**Tuning the minimum direct gap of GaIn3P4 (Amm2) by biaxial strain in the (001) plane**

At which biaxial strain in the (001) plane does the minimum direct gap of GaIn3P4 (Amm2) come to 0.536 eV, within 0.001 eV? Calculations with PBEsol in Quantum ESPRESSO 7.5 answer this. Runs are available only at the following settings: -1.5, -0.75, 0, +0.75 and +1.5 %.

At 0 %, the starting point, the result is 0.530 eV. That is too low. One run does not show which way to go, so a second run follows at +0.75 %. It gives 0.520 eV. A straight line through the last two runs reaches the target at about -0.45 %. The nearest available setting is -0.75 %, which gives 0.536 eV. This result is close enough to the target of 0.536 eV, and the search stops after three runs.